## Target volume per atom search in crystals that contain hafnium

Using VASP with PBEsol, candidates from 10 crystals that contain hafnium are calculated one by one until one has a volume per atom of 13.1 Å³ within 0.4 Å³. For guidance, the known mean atomic mass of each candidate appears in the following table.

| candidate | structure | mean atomic mass (u) |
|---|---|---|
| HfC | WC type | 95.25 |
| Hf2N | P4_2/mnm | 123.66 |
| HfO2 | P2_1/c | 70.16 |
| HfRu | CsCl type | 139.78 |
| HfTi | WC type | 113.18 |
| LiHfSe2 | P-3m1 | 85.84 |
| HfTe3 | P2_1/m | 140.32 |
| KCaHfSbO6 | F-43m | 47.54 |
| ScHf | WC type | 111.72 |
| Ba4ZrHf3O12 | C2/c | 68.40 |

Among crystals that contain hafnium, earlier results show that a higher mean atomic mass mostly goes with a larger volume per atom, and the choice follows this.

1. A first calculation, for ScHf, returns 22.2 Å³.
2. Above target, so the search moves to a lower mean atomic mass: KCaHfSbO6 at 47.54 u gives 12.9 Å³.

That matches the target of 13.1 Å³, so this is the crystal the search was looking for. Total: two runs.